Question: which of these 13 crystals that contain antimony reaches an effective electron mass of 0.17 mₑ, within 0.04 mₑ? I answer it by calculating candidates one by one with r2SCAN in VASP. From earlier calculations, the candidates have the following minimum direct gaps.

```
candidate,minimum direct gap (eV)
Al2GaInSb4 (R3m),0.4
Al7Sb3P4 (R3m),0.8
Hf4CoIr3Sb4 (P-43m),1.3
TaSbO5 (I4mm),2.6
CuSbS2 (Pnma),1.0
Al2InSb2As (Cm),1.0
Rb2AgSbCl6 (Fm-3m),2.7
TiRhSb (half-Heusler),1.8
Al4Sb3As (Amm2),0.8
CuAgSb2S4 (Pmn2_1),1.0
Cs2LiSbI6 (Fm-3m),2.4
Al2GaInSbAsP2 (Cm),0.3
Na3SbO4 (P-43n),3.0
```

Earlier results for crystals that contain antimony show that those with a larger minimum direct gap mostly have a larger effective electron mass. I use this to choose the next candidate.

My first choice is Hf4CoIr3Sb4, which gives 1.71 mₑ.

The result is above the target. Next I try Al2GaInSbAsP2, whose minimum direct gap is smaller (0.3 eV), and obtain 0.18 mₑ.

This is the crystal I was looking for, found after two runs.